To find which of 11 crystals that contain carbon has a mean nearest-neighbour distance of 2.1579 Å within 0.0200 Å, I calculated the candidates one by one with PET-OMat-S in UPET 0.3.1. The following table lists the mean atomic mass of each candidate, which was known before the search.

```
candidate           mean atomic mass (u)
Ti2Mo2CN3 (P3m1)                      43
Ta3Nb5C8 (P3m1)                       69
SiGePbC (P3m1)                        80
Si3Ge4SnPbC (Cm)                      71
TaNb3C4 (R-3m)                        63
CdCO3 (R-3c)                          34
SiGe3SnPb2C (Amm2)                    99
Hf5Ti3C4 (P3m1)                       90
HfCo3C (Pm-3m)                        73
Hf2InC (P6_3/mmc)                    121
Hg4CBr4 (I4/mmm)                     126
```

Earlier results for crystals that contain carbon show that those with a higher mean atomic mass mostly have a larger mean nearest-neighbour distance. I used this to guide the choice of the next candidate.

The first candidate is Ta3Nb5C8, whose mean nearest-neighbour distance comes out as 2.2752 Å.

Since the result exceeds the target, the next candidate has a lower mean atomic mass. I took Ti2Mo2CN3 (43 u) and obtained 2.1597 Å.

With this result, the crystal meets the target value 2.1579 Å, and no further candidates were needed.